The aim is to find, among 13 crystals that contain magnesium, one with a transverse speed of sound of 1.93 km/s (tolerance 0.10 km/s). Candidates are calculated one by one using LDA in SIESTA 5.4.2. The mean atomic mass of each candidate is already known and is listed below.

| candidate | structure | mean atomic mass (u) |
|---|---|---|
| MgHgS2 | R3m | 72.25 |
| MgCdGe2As4 | I-4 | 72.71 |
| Ca2MgAsN | P4/mmm | 38.68 |
| Mg3Te2Se | P3m1 | 67.85 |
| MgZnAsI | P3m1 | 72.88 |
| MgZnSe2 | P-6m2 | 61.91 |
| KMgF3 | cubic perovskite | 24.08 |
| SrMg2Bi2 | P-3m1 | 110.84 |
| MgSiAs2 | I-42d | 50.56 |
| CaMgSe2 | P4/mmm | 55.58 |
| Mg3NiO4 | Pm-3m | 24.45 |
| Mg5TeSe4 | I-4m2 | 56.50 |
| MgS | rock salt | 28.18 |

Earlier work on crystals that contain magnesium suggests that their mean atomic masses and transverse speeds of sound mostly move in opposite directions, a higher mean atomic mass going with a lower transverse speed of sound. That guided the selection here.

First candidate: Mg5TeSe4, 2.15 km/s. Too high. Moving to a higher mean atomic mass, the search takes MgZnSe2, at 61.91 u, which returns 2.04 km/s. On a linear estimate the target corresponds to a mean atomic mass of about 67.32 u. Among those left, Mg3Te2Se lies closest with 67.85 u. Its result is 1.90 km/s. The search ends with this crystal, whose result is within the tolerance.